### Finding the right strain along [100] under uniaxial stress for a target minimum direct gap in GeSnO4 (Cmmm)

At which strain along [100] under uniaxial stress does the minimum direct gap of GeSnO4 (Cmmm) come to 0.75 eV, within 0.01 eV? I tried to answer this with TPSS calculations in VASP. Before these calculations, I had relaxed the crystal structures with PBE. The settings available to me were limited to 0, +0.5, +1 and +1.5 %.

I began with +1.5 %, which gives 0.70 eV.

Because I had started at an extreme setting and fallen short, there was only one direction left to go. I moved to +1 % and obtained 0.73 eV.

The linear estimate from the last two runs is about +0.67 %. The nearest setting I can use is +0.5 %, which gives 0.76 eV.

This falls within the tolerance, and I stopped there.

Here is the full record of those runs, in the order they were made.

```
strain (%),minimum direct gap (eV)
1.5,0.70
1,0.73
0.5,0.76
```